I looked for the share of Si replaced by Al at which the lattice parameter a of ZrTiSi2Ge2 (C2) comes to 5.032 Å, within 0.001 Å, using PBEsol in the unnamed plane-wave code. The available settings for runs are 0, 8.33, 12.5 and 25 %, and no others.

At 25 %, the first run gives 5.045 Å. With the first run at the limit of the range giving a value that was too high, every remaining setting lies on one side of it. Next in line was 12.5 %, which gave 5.032 Å. This lies within the tolerance of the target, which ends the search.